Among 14 crystals of 5 elements, we look for one whose band gap comes to 1.840 eV, with a tolerance of 0.100 eV. We compute the band gap candidate by candidate, using r2SCAN in GPAW. Before these calculations, we relax the crystal structures with PBEsol.

The table below lists the known mean atomic mass of each candidate.

```
candidate              mean atomic mass (u)
Cs2GeSnBr3Cl3 (Pmmm)                     80
MgZn2Cd2HgO6 (Cm)                        56
NaLiAlCoO4 (Cm)                          22
GaIn2SbAsP (Pm)                          88
La2Zn3NiPd3Ge3 (P3m1)                    89
BaSrZrTiO6 (F-43m)                       46
Al2GaInSb2As2 (Pm)                       79
KBaNbPbO6 (F-43m)                        57
ZrTiSnPbO6 (Pmm2)                        56
ScAl4Ga2InO12 (P1)                       30
AlGaIn2Sb2As2 (Pmm2)                     90
Na4Zn4SiSe2C (I4mm)                      46
KCaZrTaO6 (F-43m)                        45
Al3Ga5Te2Se2S4 (P1)                      61
```

To choose the next candidate, I rely on earlier results for crystals of 5 elements: those with a higher mean atomic mass mostly have a smaller band gap.

We begin the search with BaSrZrTiO6. Its band gap comes out as 2.889 eV. This is above the target, so we pick a crystal with a higher mean atomic mass next: Al3Ga5Te2Se2S4, with a mean atomic mass of 61 u. It gives 1.629 eV. From a linear estimate based on the last two results, we expect the target near a mean atomic mass of 58 u. The nearest remaining candidate is KBaNbPbO6, at 57 u, which yields 1.907 eV. The result for KBaNbPbO6, 1.907 eV, meets the target, and we stop after three runs.